The goal is a crystal with a density of 2.41 g/cm³. A deviation of up to 0.40 g/cm³ is accepted. There are 12 crystals of space group R-3m to choose from. We calculate them one by one with MACE-MPA-0 in MACE.

The mean atomic mass of each candidate is already known. The table lists it.

```
candidate	mean atomic mass (u)
HfGeO4	52.5
Pb5Te2Se3	152.8
SrMgS2	44.0
MgGa2As2	62.7
Mn2CdFe4Sn	70.5
MgO	20.2
Ta3W2C5	97.1
Ca2N	31.4
ZrHfN2	74.4
InPd	110.6
Ti5CN4	30.7
Ta2Co3Ag	107.8
```

Earlier results for crystals of space group R-3m show that those with a higher mean atomic mass mostly have a higher density. This guides the choice of candidate.

1. The first candidate is MgGa2As2. Its density comes out at 4.80 g/cm³.
2. The result is too high. We turn to a lower mean atomic mass and choose SrMgS2 (44.0 u). It yields 3.24 g/cm³.
3. From the last two results, a linear estimate gives a mean atomic mass of about 34.1 u. Among the remaining crystals, Ca2N is nearest, at 31.4 u. The calculation gives 2.22 g/cm³.

Ca2N meets the target with 2.22 g/cm³. This took three runs.